The question here is at which strain along [100] under uniaxial stress the minimum direct gap of AlGaIn2N4 (Cm) reaches 0.45 eV, within 0.01 eV. It is answered with PBEsol calculations in Quantum ESPRESSO. For this question the available runs cover -0.75, 0, +0.75 and +1.5 % only.

At 0 %, the starting point, the calculation yields 0.52 eV. The value lies above the target. With only one point it is unclear in which direction to move, so the next run is at +1.5 %. It gives 0.44 eV. This result lies within the tolerance, and the search ends.